### Locating the pressure that yields a desired c-axis product of resistivity and mean free path for Sn (I4_1/amd)

The aim is a c-axis product of resistivity and mean free path of 9.309 ×10⁻¹⁶ Ω m² (tolerance 0.040 ×10⁻¹⁶ Ω m²) for Sn (I4_1/amd), to be reached by varying the pressure. Calculations use r2SCAN in the unnamed plane-wave code. No setting other than 0, 2, 4, 6 and 8 GPa can be sampled.

Starting from 0 GPa, the calculation gives 9.587 ×10⁻¹⁶ Ω m². The first run used a setting at one end of the available range and gave a value above the target, so only settings on one side remain. The next run, at 2 GPa, gives 9.322 ×10⁻¹⁶ Ω m². The result is close enough to the target of 9.309 ×10⁻¹⁶ Ω m², so no further runs are needed.